At which biaxial strain in the (001) plane does the volume per atom of ZrCo2Si2 (I4/mmm) come to 12.858 Å³, to within 0.050 Å³? We answer this question with PET-OMAD-S calculations in UPET 0.3.1. The admissible settings for a run are -3, -1.5, 0, +1.5 and +3 %. No other values can be treated.

At 0 %, the initial run gives 13.142 Å³. Because stretching a crystal usually gives it more volume, a result that is too high tells us on which side of the current setting to look. The next run uses −3 % and yields 12.654 Å³.

A linear estimate from the last two results places the target near −1.7 %. We therefore run at −1.5 %, the nearest setting available, and obtain 12.888 Å³. The result is within the tolerance, so the target of 12.858 Å³ is met and no further runs are needed.

The following table gathers the runs just described, arranged in the order in which they were performed.

```
strain (%),volume per atom (Å³)
0,13.142
-3,12.654
-1.5,12.888
```